Among 13 crystals of space group P3m1 that contain silicon, one with a Debye temperature of 258.6 K (tolerance 30.0 K) is sought. Each candidate is calculated separately, r2SCAN in the unnamed plane-wave code. Already available for all candidates is the mean atomic mass:

```
candidate  mean atomic mass (u)
TiNbSi                     56.3
MgSiN2                     20.1
Si5Sn                      43.2
MoSiC2                     37.0
Si7GeC8                    22.8
Ta2NbSiC4                  66.4
HfMoSi                    100.8
TiNb2SiC4                  38.7
VSiC2                      25.8
Si3Ge                      39.2
SiGe7                      67.1
SiC7                       14.0
HfNbSi                     99.8
```

Among crystals of space group P3m1 that contain silicon, a higher mean atomic mass has mostly gone with a lower Debye temperature in earlier results. The search uses this to pick candidates.

The search starts at SiC7, which gives a Debye temperature of 1754.7 K.

Too high, so a crystal with a higher mean atomic mass is next: HfNbSi (mean atomic mass 99.8 u). It gives 295.6 K.

Above target. Next is HfMoSi, with a higher mean atomic mass of 100.8 u: 272.2 K.

The result is close enough to 258.6 K, and the search ends with this crystal.